Calculations with PBEsol in the unnamed code are used to answer one question: at which strain along [001] under uniaxial stress does LuVO4 (I4_1/amd) reach a volume per atom of 12.57 Å³, within 0.01 Å³? Runs can only be made at -1.2, 0, +1.2 and +2.4 %.

The search begins at 0 %, and this run gives 12.63 Å³. Here the result is too high. Since stretching a crystal usually gives it more volume, we can tell where to look rather than guess. The next run uses -1.2 %, and it yields 12.57 Å³. That is close enough to 12.57 Å³, and we can stop here.